Workflow record: density of CdPd2Pt (C2/m) controlled by biaxial strain in the (100) plane

The aim was to find the biaxial strain in the (100) plane at which the density of CdPd2Pt (C2/m) reached 13.847 g/cm³, within 0.020 g/cm³. Calculations with PBEsol in VASP were used to answer this. Runs were possible only at the following settings: 0, +0.75, +1.5 and +2.25 %.

The search began at +2.25 %, which gave 13.488 g/cm³. The current value was too low, and stretching a crystal usually lowers its density. Accordingly, +0.75 % was chosen as the next setting. Its run gave 13.720 g/cm³. The last two runs, joined by a straight line, pointed to about -0.07 %. At 0 %, the closest available setting, the result was 13.837 g/cm³. This was within the tolerance of the target, and the search ended after three runs.